Setting share of Mo replaced by Ta to reach a given volume per atom in Mo (bcc)

Target: volume per atom of Mo (bcc) at 15.8 Å³ ± 0.1 Å³. Variable: share of Mo replaced by Ta. Method PBE, program unnamed. Runs are available only at 0, 25, 50, 75 and 100 %.

The first calculation, at 100 %, gives 18.3 Å³. Result of the first run is above the target. That run already sat at the limit of the range, so the search can only move one way. 50 % gives 16.8 Å³.

From a linear fit to the last two runs, target near 17 %. Closest setting 25 % gives 16.3 Å³. Continue further, to 0 %: 15.8 Å³. The result is close enough to 15.8 Å³. Search ends.

All runs described above, in the order they were made:

```
share replaced (%),volume per atom (Å³)
100,18.3
50,16.8
25,16.3
0,15.8
```